We look for the strain along [001] under uniaxial stress at which Ga2CuPS2 (I-4m2) has a volume per atom of 20.031 Å³ (to within 0.010 Å³), using MACE-MPA-0 in MACE. Runs can be performed at 0, +1.5, +3 and +4.5 %, but not at any intermediate setting.

At +4.5 %, the first result is 20.119 Å³.

The value we have is too high, and stretching a crystal usually gives it more volume. This places the next run at +3 %, which returns 20.029 Å³.

This is within the tolerance, so the search ends here after two runs.

Between the calculated points, a value of exactly 20.031 Å³ corresponds to about +3.03 %.